We search 9 films with (11-20) faces for a work function of 5.21 eV, within 0.08 eV, calculating one candidate after another with r2SCAN as implemented in GPAW 26.7.0.

From earlier calculations, we have the following values of mean nearest-neighbour distance for the candidates.

```json
[
  {"candidate": "Si3C(11-20)", "crystal structure": "P3m1", "film": "5.1 Å", "mean nearest-neighbour distance (Å)": 1.9652},
  {"candidate": "GeC5(11-20)", "crystal structure": "P3m1", "film": "4.1 Å", "mean nearest-neighbour distance (Å)": 1.5247},
  {"candidate": "NbS(11-20)", "crystal structure": "WC type", "film": "6.5 Å", "mean nearest-neighbour distance (Å)": 2.4603},
  {"candidate": "BaAlSi(11-20)", "crystal structure": "P-6m2", "film": "8.6 Å", "mean nearest-neighbour distance (Å)": 2.8039},
  {"candidate": "MoP(11-20)", "crystal structure": "WC type", "film": "6.4 Å", "mean nearest-neighbour distance (Å)": 2.4042},
  {"candidate": "Ge5C(11-20)", "crystal structure": "P3m1", "film": "5.7 Å", "mean nearest-neighbour distance (Å)": 2.2014},
  {"candidate": "AlB2(11-20)", "crystal structure": "P6/mmm", "film": "6.0 Å", "mean nearest-neighbour distance (Å)": 1.9013},
  {"candidate": "Zr(11-20)", "crystal structure": "hcp", "film": "4.8 Å", "mean nearest-neighbour distance (Å)": 3.0184},
  {"candidate": "NbP(11-20)", "crystal structure": "WC type", "film": "6.6 Å", "mean nearest-neighbour distance (Å)": 2.4742}
]
```

For films with (11-20) faces, a larger mean nearest-neighbour distance has mostly gone along with a smaller work function in earlier results. That trend guides which candidate to try.

The search opens with BaAlSi(11-20), and its work function is 3.24 eV. That is too low, so we turn to a crystal with a smaller mean nearest-neighbour distance: AlB2(11-20), whose mean nearest-neighbour distance is 1.9013 Å. It gives 4.91 eV. Since the result is below the target, the next candidate should have a smaller mean nearest-neighbour distance. We pick GeC5(11-20) (1.5247 Å), which gives 5.34 eV. Taken together, the results and the rule behind the search suggest that the wanted crystal has a mean nearest-neighbour distance somewhere between 1.5247 Å and 1.9013 Å. Among the candidates not yet tried, there is none in that range, and so the search closes without a match. Of everything computed, GeC5(11-20)'s 5.34 eV came nearest.